Search over biaxial strain in the (100) plane for a target band gap in W3MoO12 (P4)

Goal: a band gap of 0.710 eV (within 0.004 eV) for W3MoO12 (P4), reached by changing the biaxial strain in the (100) plane. Calculations were done with PBEsol in VASP 6.6.1. Only the settings -3.6, -2.4, -1.2 and 0 % were available for the runs.

The first run, at −3.6 %, gave 0.750 eV.

After the first run at the end of the range gave too high a value, the only settings left were on one side of it. We ran −2.4 % next. The result was 0.710 eV. It lay within the tolerance, and the search stopped there.